Using GPAW with PBEsol, we looked for the thickness of a film with (110) faces at which InAs (rock salt) attains a mean nearest-neighbour distance of 2.63 Å, accepting results within 0.01 Å. Runs are available at 4, 8, 12 and 16 Å and at no other settings.

At 8 Å, the starting point, the result is 2.71 Å. The value lies above the target. With only one point we cannot tell the direction, so we tried 4 Å next and obtained 2.63 Å. The run at 4 Å gives 2.63 Å, which meets the target, so we stop here after two runs.